At which pressure does the volume per atom of KF (rock salt) reach 17.0 Å³, within 0.2 Å³? Calculations with AM05 in SIESTA answer this. Results can be obtained at 0, 5, 10 and 15 GPa only.

At 0 GPa, the first calculation gives 19.3 Å³. So far the value is too high. It is known that pressure lowers the volume per atom. This points to 10 GPa as the next setting. The result is 15.8 Å³. The linear estimate from the last two runs is about 6.6 GPa. The next run uses the nearest available setting, 5 GPa, and gives 17.1 Å³. The result is close enough to the target. No further runs are needed.

All runs are listed below in the order they were made.

```json
[
  {"pressure (GPa)": 0, "volume per atom (Å³)": 19.3},
  {"pressure (GPa)": 10, "volume per atom (Å³)": 15.8},
  {"pressure (GPa)": 5, "volume per atom (Å³)": 17.1}
]
```